The biaxial strain in the (11-20) plane at which Mg2Zn3CdSe6 (P3m1) reaches a chosen mean nearest-neighbour distance

The task was to determine the biaxial strain in the (11-20) plane that brings the mean nearest-neighbour distance of Mg2Zn3CdSe6 (P3m1) to 2.511 Å within 0.001 Å. I used WC in SIESTA for this. Runs are possible only at the following settings: -1, -0.5, 0, +0.5 and +1 %.

The first run, at 0 %, gave 2.507 Å. With the result too low, I relied on the fact that stretching a crystal usually moves its atoms apart. That points towards +1 %, which gave 2.515 Å. The last two runs, joined by a straight line, suggest about +0.50 %. At +0.5 %, the nearest setting available, the result was 2.511 Å. With this result the target is met within the tolerance, after three runs.